Goal of this search: a mean nearest-neighbour distance of 2.109 Å for MgO (rock salt), with a tolerance of 0.001 Å. The setting varied is pressure. Calculations use PBE in VASP. The choice of settings is fixed. Calculations can be done at 0, 1.5, 3 and 4.5 GPa, and at no other values.

At 0 GPa, the first run gives 2.122 Å. We know that pressure usually brings the atoms closer together. The current value is too high. This points to 1.5 GPa as the next setting. The result is 2.116 Å.

Draw a straight line through the last two results. It hits the target at about 3.3 GPa. We run the nearest setting, 3 GPa, and get 2.109 Å. The result matches 2.109 Å within the tolerance. We stop here.